For Si3Ge2SnC2 (Cmm2), I need the pressure that brings the mean nearest-neighbour distance to 2.0969 Å, within 0.0020 Å. The runs use GFN1-xTB in tblite 0.8.0. Runs are possible at 0, 2.5, 5 and 7.5 GPa only.

I start at 0 GPa. It gives 2.1092 Å. The value so far is too high. Since pressure usually brings the atoms closer together, I moved to 2.5 GPa, which gave 2.0981 Å. That meets the target of 2.0969 Å, and I end the search.